## Search among films with (11-20) faces for a specified surface energy

For 11 films with (11-20) faces, the surface energy is computed one by one with PET-OMat-S using UPET, until a value of 1.19 J/m² within 0.04 J/m² is found. In the following table, the mean nearest-neighbour distance known from earlier calculations is shown for each candidate.

```
candidate       crystal structure    film  mean nearest-neighbour distance (Å)
CoNiAs2(11-20)              P-3m1   3.6 Å                                2.309
Al2SbP(11-20)                P3m1  18.4 Å                                2.449
ZrCrCN(11-20)                P3m1   9.1 Å                                1.961
CsCrS2(11-20)                R-3m   5.5 Å                                2.609
MnZnSO(11-20)                P3m1   7.3 Å                                2.046
B2PN(11-20)                   R3m   4.3 Å                                1.616
BaNiO3(11-20)              P6_3mc   8.4 Å                                2.032
KBiO3(11-20)                 R-3c  12.1 Å                                2.222
Pb2SeS(11-20)                R-3m   4.3 Å                                2.764
TiSiC2(11-20)                P3m1   8.0 Å                                1.899
Cd5Te4S(11-20)                R3m   4.6 Å                                2.701
```

The choice is guided by earlier results for films with (11-20) faces, in which the surface energy is mostly lower where the mean nearest-neighbour distance is larger.

The first candidate is BaNiO3(11-20), and its surface energy comes out as 0.90 J/m². Since the result is too low, a smaller mean nearest-neighbour distance is required. The candidate TiSiC2(11-20) (1.899 Å) gives 1.86 J/m². A straight line through the last two results puts the target at a mean nearest-neighbour distance of about 1.992 Å. Of the remaining candidates, ZrCrCN(11-20) comes nearest (1.961 Å) and gives 0.99 J/m². On the basis of the results obtained and the rule by which the search was guided, the wanted crystal is expected to have a mean nearest-neighbour distance between 1.899 Å and 1.961 Å. No untried candidate falls within this range, and the search is therefore closed without a match. The closest result, 0.99 J/m², was obtained for ZrCrCN(11-20).